### Selecting among crystals of space group P-3m1 by density

One candidate at a time, r2SCAN calculations in the unnamed code give the density of 14 crystals of space group P-3m1, until one reaches 6.8 g/cm³ within 0.3 g/cm³.

The known mean atomic mass of the candidates is as follows.

```
candidate  mean atomic mass (u)
ScAlCu2O4                    33
HfTi2C2N                     52
Ag2GePbO4                    70
Ba2SrV3O9                    44
ZrTi2N3                      38
MgPb2SeS2                    97
PdPtSn2                     135
LaAl2Sb2                     87
Ge3SeS2                      60
Hf3C2N                       96
InAuPd2                     131
Cu3Pt2                      116
WMo2Se9                      91
TaNbN2                       75
```

The choice of candidate follows a trend from earlier results for crystals of space group P-3m1: where the mean atomic mass is higher, the density is mostly higher as well.

First calculated is LaAl2Sb2. Its density comes out as 5.3 g/cm³. With the value too low, MgPb2SeS2 follows, with a higher mean atomic mass of 97 u. It yields 6.6 g/cm³. That is within the tolerance, which ends the search with this crystal.